We search 11 crystals of space group P-3m1 that contain hydrogen for one with a formation energy of -0.4587 eV/atom within 0.0300 eV/atom, calculating formation energy with PBE in VASP 6.6.1 for one candidate at a time. From earlier calculations, the candidates have the following volumes per atom:

| candidate | volume per atom (Å³) |
|---|---|
| BaCaRe2H18 | 9.408 |
| Sr2H3I | 20.104 |
| Y2GaH9 | 15.823 |
| Al2GaH9 | 10.260 |
| CeCuSnH | 17.921 |
| Sc2GaH9 | 13.225 |
| Ba2NaLiPd2H6 | 15.732 |
| CeCuGeH | 15.682 |
| GaIn2H9 | 13.076 |
| SrMg2FeH8 | 9.560 |
| CeCuSiH | 15.049 |

Previous results for crystals of space group P-3m1 that contain hydrogen establish a tendency for the formation energy to be lower where the volume per atom is larger. The search makes use of this.

Starting with BaCaRe2H18, the formation energy is -0.2352 eV/atom.

Since the result is too high, the next candidate has a larger volume per atom. Al2GaH9, with 10.260 Å³, gives 0.1104 eV/atom.

The result for Al2GaH9 moved away from the target, contrary to the rule of thumb, indicating that volume per atom is not the only factor. The next candidate, Y2GaH9, has a larger volume per atom of 15.823 Å³, chosen because the last result was too high. Its result is -0.0321 eV/atom.

This is above the target, so the next candidate has a larger volume per atom: Sr2H3I, with a volume per atom of 20.104 Å³. It gives -0.8819 eV/atom.

From a linear fit to the last two results, the target corresponds to a volume per atom near 17.972 Å³. CeCuSnH, at 17.921 Å³, is calculated next: -0.4583 eV/atom.

This is the crystal that was sought, and the search ends.